Which of 15 crystals that contain mercury has an elastic constant C11 of 40.66 GPa, within 2.00 GPa? To answer this, PET-MAD-S 1.6+D3(BJ) calculations are run in UPET 0.3.1 on one candidate after another.

The following table collects the formation energy of every candidate, taken from earlier calculations.

```
candidate,structure,formation energy (eV/atom)
MgHgTeSe,R3m,-0.742
Zn2CdHgSe4,R3m,-0.646
Cd3Hg2SeS4,I-4m2,-0.610
Cd4Hg2TeS5,P3m1,-0.610
MgZnHgS3,P3m1,-0.988
CsHgSb,P6_3/mmc,-0.470
CdHgI4,P-4m2,-0.761
Cd4HgTe3Se2,R3m,-0.527
Hg4Te3Se,R3m,-0.194
Hg7Se3S4,R3m,-0.251
Hg3PbTe4,P-43m,-0.177
Zn2CdHgS4,R3m,-0.775
Zn3HgS4,P3m1,-0.832
AlAgHg2Te4,I-42m,-0.294
CdHg4Te5,R3m,-0.261
```

For crystals that contain mercury, it is known from earlier results that the formation energy and the elastic constant C11 mostly move in opposite directions: those with a higher formation energy tend to have a lower elastic constant C11. This served as a guide in choosing. For Cd4Hg2TeS5, the first candidate, the elastic constant C11 is 80.36 GPa. Since the result lies above the target, the next candidate should have a higher formation energy. This is Hg3PbTe4, with -0.177 eV/atom, and its calculation gives 41.40 GPa. This crystal therefore meets the target of 40.66 GPa, and no further candidates need to be examined.